Search among crystals of space group I4/mmm for a crystal with a specified formation energy

We searched 15 crystals of space group I4/mmm for a crystal whose formation energy equals -0.3523 eV/atom to within 0.0800 eV/atom, calculating one candidate at a time with PET-MAD-S 1.6 in UPET 0.3.1. For all candidates, the mean atomic mass had been determined previously. The values are listed below.

| candidate | mean atomic mass (u) |
|---|---|
| Li3AuCl4 | 44.95 |
| LaPd2Si2 | 81.58 |
| Cu2AgPt | 107.51 |
| Ta3NbRu4 | 130.00 |
| ScAg3Cl4F2 | 54.84 |
| Zr2HfN3 | 67.16 |
| K3ScCl4F2 | 34.20 |
| Ti2MoN3 | 38.95 |
| ZnAg3Pt4 | 146.16 |
| Li4AgCl5 | 31.29 |
| HfPb2Se4 | 129.82 |
| AgAu2 | 167.27 |
| Cu5Ag3 | 80.17 |
| V2In | 72.23 |
| Ca2ZnN2 | 34.71 |

Earlier results for crystals of space group I4/mmm showed that those with a higher mean atomic mass mostly had a higher formation energy. This guided the choice of candidates.

A first calculation for HfPb2Se4 yielded a formation energy of -0.8021 eV/atom. The value was below the target. A crystal with a higher mean atomic mass, ZnAg3Pt4 at 146.16 u, was calculated next and yielded -0.1164 eV/atom. Fitting a straight line to the last two points gave a mean atomic mass of roughly 140.54 u for the target. The candidate nearest to this, Ta3NbRu4 (130.00 u), gave -0.3299 eV/atom. This matched the target of -0.3523 eV/atom within the tolerance, so this crystal was the one being looked for.